# Finding a crystal with a given shear modulus among crystals that contain zirconium

Here we search 15 crystals that contain zirconium for one whose shear modulus comes to 61 GPa within 5 GPa. Calculations with MACE-MPA-0 in MACE are run for one candidate at a time.

The following table gives, for each candidate, the volume per atom found in earlier calculations.

```
candidate	structure	volume per atom (Å³)
Zr2HfCN2	I4mm	12.2
ZrHfTi2Se8	Pm	22.4
Zr6CN5	Cmmm	12.3
ZrHfGe2O8	C222	12.8
ZrTi4N5	I4/m	10.2
Ba2Zr4SnPbO12	Amm2	15.3
KZrTiBiO6	Cm	17.8
Zr4Nb2CN5	P-3m1	11.8
ZrHfN2O	Cm	12.3
ZrHfMoN3	I4mm	11.5
ZrHfCo2Ni2Si4	C222	13.6
Zr3V2N5	Immm	11.1
ZrCu2Au	Heusler	15.8
CaZrMoO6	P312	14.1
ZrTiSe2S2	Cmmm	22.9
```

For crystals that contain zirconium, earlier results show that the volume per atom and the shear modulus mostly move in opposite directions, so that a larger volume per atom goes with a lower shear modulus. We used this trend to pick the next candidate.

1. We begin the search with ZrHfTi2Se8 and obtain a shear modulus of 26 GPa.
2. That is too low. The next candidate should have a smaller volume per atom, so we choose KZrTiBiO6, with 17.8 Å³, and obtain 29 GPa.
3. The result is below the target. Following the rule of thumb, we turn to a smaller volume per atom and try Ba2Zr4SnPbO12 (15.3 Å³), which gives 57 GPa.

This crystal is therefore the one we set out to find, with 61 GPa as the target, and no further candidates needed checking.